To find which of 10 crystals that contain nitrogen reaches an effective hole mass of 0.67 mₑ within 0.04 mₑ, candidates are calculated in turn with PBE in Elk 10.4.9. The geometries of the crystals come from an earlier relaxation with PBEsol. The table below gives the band gap of each candidate, taken from earlier calculations.

```
candidate,band gap (eV)
YAlN2 (P4/mmm),0.50
GaN (wurtzite),1.95
ScInN2 (R-3m),1.90
ScGaN2 (P-4m2),1.96
ZnSiN2 (R-3m),2.32
Ca6Sb2AsN (Fm-3m),0.59
ZnGeN2 (R-3m),0.83
YAlN2 (P-4m2),0.86
BN (zinc blende),4.48
YAlN2 (R-3m),0.67
```

Previous work on crystals that contain nitrogen indicates that a larger band gap usually accompanies a larger effective hole mass. This relation helps decide which candidate to try next.

The first candidate is GaN, and its effective hole mass comes out as 0.41 mₑ. Since the last result is too low, ZnSiN2 is chosen next for its larger band gap of 2.32 eV. The calculation gives 0.68 mₑ. This crystal meets the requirement, and the search is complete after two runs.